The question is at which biaxial strain in the (001) plane the volume per atom of Al2InAs2P (I-4m2) equals 23.36 Å³, to within 0.02 Å³. It is answered by GFN1-xTB calculations carried out in tblite. Runs are available only at the following settings: -0.75, 0, +0.75 and +1.5 %.

The first run is made at 0 % and gives 23.26 Å³. Because stretching a crystal usually gives it more volume, and the value obtained so far is too low, the search moves to +1.5 %. This run gives 23.45 Å³. The last two results, joined by a straight line, put the target near +0.79 %. The run is made at +0.75 %, the closest available setting, and gives 23.37 Å³. The search is terminated: the tolerance is satisfied after three runs.

Each run described above appears below, ordered by time of execution.

```
strain (%),volume per atom (Å³)
0,23.26
1.5,23.45
0.75,23.37
```